Matching a required electron affinity within a set of films with (0001) faces

Candidates: 8 films with (0001) faces. Wanted: an electron affinity of 5.577 eV, allowing 0.100 eV. Each is calculated in turn with WC in SIESTA 5.4.2.

Earlier calculations already give the band gap of every candidate. Listed below.

| candidate | crystal structure | film | band gap (eV) |
|---|---|---|---|
| Ga2Se3(0001) | R-3c | 8.8 Å | 0.493 |
| In2O3(0001) | R-3c | 7.3 Å | 1.715 |
| Si3N4(0001) | P6_3/m | 5.8 Å | 2.210 |
| Y3AlO6(0001) | – | 10 Å, Al at the surface | 4.129 |
| Rh2O3(0001) | R-3c | 7.0 Å | 0.284 |
| Y2O3(0001) | – | 10 Å, Y at the surface | 3.081 |
| GeO2(0001) | P3_121 | 5.6 Å | 1.814 |
| Y3GaO6(0001) | – | 10 Å, Ga at the surface | 3.871 |

Past results for films with (0001) faces: where the band gap is larger, the electron affinity is mostly smaller. Choosing candidates on that basis.

Began with Y3AlO6(0001) and got 2.281 eV.

Since the last result is too low, tried In2O3(0001) (a smaller band gap, 1.715 eV) and got 5.528 eV.

This crystal meets the target of 5.577 eV. Search ended after two runs.